I look for the share of Pt replaced by Ni at which the mean nearest-neighbour distance of Pt (fcc) comes to 2.7935 Å, within 0.0200 Å, using PBE in VASP 6.6.1. The available settings are 0, 25, 50, 75 and 100 %, and I have no runs between them.

The first run, at 100 %, gives 2.4868 Å.
The first run uses the setting at one end of the range and gives a value that is too low. Only settings on one side remain, so 75 % comes next. It gives 2.5839 Å.
A linear estimate from the last two runs puts the target near 21 %, so I run at 25 %, the closest available setting. It gives 2.7405 Å.
The last two runs, joined by a straight line, point to about 8 %. I take 0 % as the nearest setting and obtain 2.8056 Å.
This is within the tolerance, so I stopped after four runs.

Here is the complete set of runs, in the sequence in which I performed them.

```
share replaced (%)  mean nearest-neighbour distance (Å)
100                                              2.4868
75                                               2.5839
25                                               2.7405
0                                                2.8056
```